Among 12 point defects in crystals that contain cobalt, one with a defect formation energy of 2.527 eV is wanted. Results within 0.100 eV count as a match. The defect formation energy comes from PET-OMat-S calculations in UPET 0.3.1, done for one candidate after another. We begin with known values. The following table gives the maximum shift of a host atom of each candidate from earlier calculations.

| candidate | crystal structure | defect | max. shift of a host atom (Å) |
|---|---|---|---|
| La3Co4Sn13 | Pm-3n | Sn vacancy (12-fold site), cell of 39 atoms | 0.0 |
| Co2NiS4 | spinel | S-on-Ni antisite, cell of 28 atoms | 0.2 |
| Fe5Co3 | Im-3m | Fe vacancy (next to 8 Fe), cell of 31 atoms | 0.1 |
| VCoNiSi3 | R3m | Co-on-Si antisite (next to 3 Co and 1 Ni), cell of 24 atoms | 0.2 |
| Ta4Co2N | Fd-3m | Co vacancy, cell of 27 atoms | 0.2 |
| Al2CoIr | P4/mmm | Co vacancy, cell of 31 atoms | 0.1 |
| FeCo2Si | Heusler | Si-on-Fe antisite, cell of 32 atoms | 0.0 |
| Nb2Co9W | R3m | Nb vacancy (site 2 of 2), cell of 35 atoms | 0.1 |
| Co3NiSi8 | I4/mmm | Co vacancy (site 2 of 2), cell of 23 atoms | 0.1 |
| CoRu2Sn | Heusler | Sn-on-Co antisite, cell of 32 atoms | 0.1 |
| CoCuSn2 | P-3m1 | Co vacancy, cell of 35 atoms | 0.1 |
| Hf4Co7Ge6 | Im-3m | Hf-on-Co antisite (6-fold site), cell of 34 atoms | 0.1 |

Earlier results for point defects in crystals that contain cobalt show a trend. Those with a larger maximum shift of a host atom mostly have a higher defect formation energy. We use this to guide the choice.

First, the Sn vacancy in La3Co4Sn13 is calculated. The result is 0.191 eV. The last result is below the target. So I looked for a larger maximum shift of a host atom. The Fe vacancy in Fe5Co3 has a maximum shift of a host atom of 0.1 Å and gives 1.594 eV. The result falls short of the target. The next crystal needs a larger maximum shift of a host atom. The S-on-Ni antisite in Co2NiS4 fits this with 0.2 Å. Its result is 2.557 eV. The result lies within the tolerance. This crystal is the answer, found after three runs.